This search covers 11 crystals of four elements. The target is a minimum direct gap of 2.51 eV, within 0.10 eV, calculated with optB88-vdW in VASP for one candidate at a time. Before these calculations, the structures were relaxed with r2SCAN, which is not the method used here.

The table below gives the known mean atomic mass of every candidate.

| candidate | mean atomic mass (u) |
|---|---|
| Ti4NiPt3Ge4 (R3m) | 93.8 |
| Zn2GaAgTe4 (I-42m) | 102.3 |
| Sn2Sb2Te3S2 (Cm) | 103.1 |
| Y2TaNbO8 (P2) | 48.3 |
| MgZnCd2S4 (Cm) | 55.3 |
| Rb2NaInF6 (Fm-3m) | 42.3 |
| LaGa2BiO6 (I-42m) | 58.3 |
| Mg2CdSe2S (Cmc2_1) | 58.5 |
| KLaHf2O6 (I-42m) | 63.1 |
| La2YAl3O9 (P4/mmm) | 39.4 |
| Ga2SiGeO7 (Cm) | 32.0 |

Among crystals of four elements, a higher mean atomic mass has in earlier results mostly gone with a smaller minimum direct gap. The search makes use of this.

First, Zn2GaAgTe4 is calculated, giving 0.62 eV.

This is too low, so a crystal with a lower mean atomic mass is taken next: KLaHf2O6, whose mean atomic mass is 63.1 u. It gives 4.05 eV.

The result exceeds the target, so the search turns to a higher mean atomic mass. With Ti4NiPt3Ge4, whose mean atomic mass is 93.8 u, the value is 1.19 eV.

The search ends here without a match. On the results so far and the rule guiding the search, the sought crystal should have a mean atomic mass between 63.1 u and 93.8 u, but none of the untried candidates falls in that range. The nearest result was that of Ti4NiPt3Ge4, at 1.19 eV.